Among 12 crystals with the fluorite structure, one with a Debye temperature of 250.67 K within 20.00 K is sought. PBEsol calculations in GPAW treat one candidate at a time. The following values of volume per atom come from earlier calculations on the candidates.

| candidate | volume per atom (Å³) |
|---|---|
| LaH2 | 14.6 |
| VH2 | 6.1 |
| SrH2 | 16.2 |
| SbO2 | 12.0 |
| MnAl2 | 16.7 |
| CoSi2 | 12.6 |
| BiO2 | 13.4 |
| PtSn2 | 22.4 |
| NbH2 | 7.6 |
| SrCl2 | 27.4 |
| CaF2 | 13.3 |
| SrI2 | 41.3 |

The candidates are crystals with the fluorite structure. Earlier results for crystals with the fluorite structure indicate that a larger volume per atom mostly comes with a lower Debye temperature, and this guides which candidate is tried.

The search begins with VH2, whose Debye temperature comes out at 808.49 K.

Too high: the search moves to a larger volume per atom, choosing SrI2 (41.3 Å³). The result is 129.12 K.

The next candidate, SrCl2, has a smaller volume per atom of 27.4 Å³ and gives 240.95 K.

With this result the crystal meets the target of 250.67 K, after three runs in all.